**Step by step: screening sheets that contain germanium for their band gap**

Which of 14 sheets that contain germanium has a band gap of 2.36 eV, within 0.08 eV? We calculate the band gap with PBE+D3(BJ) in CP2K, one candidate at a time.

Here is the mean nearest-neighbour distance for each candidate, as found in earlier calculations.

| candidate | form | mean nearest-neighbour distance (Å) |
|---|---|---|
| GaTlGe2Te2 | single layer | 2.6224 |
| GeSn3S8 | 2 layers | 2.5295 |
| GeSn2Se6 | 2 layers | 2.6533 |
| GeSeS | 2 layers | 2.4901 |
| GeSnSe2S2 | single layer | 2.5350 |
| GeAsSe | single layer | 2.4134 |
| GeSnC2 | single layer | 1.9205 |
| GeSnTe4 | single layer | 2.8705 |
| GeSnSe4 | single layer | 2.6261 |
| SiGeSe2S2 | single layer | 2.3954 |
| CdGeCl6 | 2 layers | 2.3793 |
| GePbSe2S2 | single layer | 2.5369 |
| GeSnS4 | single layer | 2.4682 |
| GeSn3C4 | single layer | 1.9701 |

Earlier results for sheets that contain germanium show that those with a larger mean nearest-neighbour distance mostly have a smaller band gap. We can use this to guide our choice.

Our first calculation is for GeAsSe, with a result of 1.89 eV. Too low. The next candidate should have a smaller mean nearest-neighbour distance, so we take CdGeCl6, at 2.3793 Å, and get 2.34 eV. We are now close enough to the target of 2.36 eV, and this crystal is the one we wanted.